Finding the number of layers at which AuBr (P4_2/ncm) reaches a given effective electron mass

Which number of layers gives AuBr (P4_2/ncm) an effective electron mass of 0.766 mₑ, to within 0.040 mₑ? Calculations with PBE+D3(BJ) in VASP are used to find out. Consider only 1, 2, 3 and 4 layers, since runs at any other setting are not possible here.

At 4 layers, the calculation yields 0.625 mₑ. At the outermost setting the value is too low. The remaining candidates all lie on one side, and the next is 2 layers. This run gives 0.756 mₑ. The tolerance is satisfied, and the search is complete.